## Which of the films with (010) faces has the wanted electron affinity

Among 11 films with (010) faces, we look for one with an electron affinity within 0.060 eV of 3.643 eV. Calculations with revPBE in SIESTA 5.4.2 are run for one candidate at a time. The geometry of each crystal was taken from a previous relaxation with PBEsol. From earlier calculations we know the band gap of each candidate. These values are collected below.

```
candidate           crystal structure              film  band gap (eV)
ScAlN2(010)                      C2/m             7.6 Å            0.7
Al2GaIn3As3P3(010)                 Cm            12.3 Å            1.2
Ga3SbAs2(010)                    Imm2            18.5 Å            0.7
Li2TiO3(010)                     C2/c             4.3 Å            2.3
Si3Ge(010)                         Cc  10.0 Å, H-capped            0.2
HfTiO4(010)                  P2_12_12             5.1 Å            3.1
Si4GeC3(010)                       Cm             8.0 Å            0.6
Ge2Sb2Te5(010)                     Cm             6.0 Å            0.5
Na2LiN3O6(010)                   Imm2             5.1 Å            2.4
Y3AlO6(010)                        Cm             5.2 Å            3.0
CsPbI3(010)                      Pnma             4.8 Å            3.3
```

For films with (010) faces, earlier results show that band gap and electron affinity mostly move in opposite directions: a larger band gap usually means a smaller electron affinity. The choice follows from this.

The search starts with HfTiO4(010), which gives 3.378 eV. The result is below the target. We therefore turn to a crystal with a smaller band gap, namely Y3AlO6(010) (3.0 eV), and obtain 1.326 eV. This runs against the rule of thumb: Y3AlO6(010) takes us further from the target. Other factors besides the band gap play a part, so the search goes on. To bring the value up, we pick a crystal whose band gap is smaller: Ge2Sb2Te5(010), at 0.5 eV. The result is 3.623 eV. No further crystals need to be checked, since this one is within the tolerance of the target.